Which of 9 crystals of space group P-42m has an electronic permittivity of 4.808, within 0.080? The electronic permittivity is calculated for one candidate at a time with r2SCAN in the unnamed plane-wave code. The minimum direct gap of each candidate is known from earlier calculations and is listed in the table below.

```
candidate   minimum direct gap (eV)
HfTi3O8                       2.946
LiTaCu2S4                     2.433
LiTaCu2Te4                    1.598
TaCuAg2Te4                    1.806
ZrHf3O8                       5.085
ScAlIn2N4                     1.976
LiTaCu2Se4                    2.099
HfSn3O8                       2.480
HfGe3O8                       2.594
```

Earlier results for crystals of space group P-42m show that those with a larger minimum direct gap mostly have a lower electronic permittivity. This guides the choice of the next candidate.

The first candidate is HfTi3O8, with an electronic permittivity of 6.407. The result lies above the target, which points to a larger minimum direct gap. The next candidate is ZrHf3O8, with 5.085 eV, and it gives 4.816. The result matches the target of 4.808 within the tolerance, and this crystal is the one sought. The search ends after two runs.